We have 12 crystals of three elements and want the one whose minimum direct gap is 1.554 eV, give or take 0.100 eV. Each candidate is calculated separately with r2SCAN+rVV10 in the unnamed plane-wave code. For each candidate, the mean nearest-neighbour distance is known from earlier work. The table lists them.

```
candidate  structure  mean nearest-neighbour distance (Å)
TiGeO4          Cmmm                               1.9028
NaCuSe        P4/nmm                               2.6672
Bi2SO2          Pnnm                               2.3966
TaSbC2           R3m                               2.0904
Cd4HgTe5         I-4                               2.8208
HgPbS2          P3m1                               2.6161
GaAlN2          P3m1                               1.9028
SnSeS           C2/m                               2.6162
Ca4As2O       I4/mmm                               2.5584
MgCN2       P6_3/mmc                               1.4648
WTeSe         P6_3mc                               2.6014
LiTaO3          Cmcm                               1.8949
```

What helps in picking candidates is that, for crystals of three elements, earlier results mostly pair a larger mean nearest-neighbour distance with a smaller minimum direct gap. I started with NaCuSe, which gives 0.578 eV. To bring the value up, the next candidate needs a smaller mean nearest-neighbour distance. That is Bi2SO2, with 2.3966 Å, which gives 1.552 eV. So this crystal is the one, found after two runs.